The task is to find the biaxial strain in the (0001) plane at which SiGeSn2 (R3m) has a mean nearest-neighbour distance of 2.6683 Å, to within 0.0010 Å. Calculations with PET-OMat-S, performed in UPET, provide the answer. Each run must use one of the following settings: 0, +1.2, +2.4 and +3.6 %.

A first calculation is made at 0 %. The result is 2.6453 Å.

Because the current value is too low and stretching a crystal usually moves its atoms apart, the setting is moved accordingly. The run at +2.4 % gives 2.6658 Å.

The last step went in the right direction but not far enough, so the next run is made further on, at +3.6 %. It gives 2.6685 Å.

This agrees with the target of 2.6683 Å within the tolerance, which concludes the search after three runs.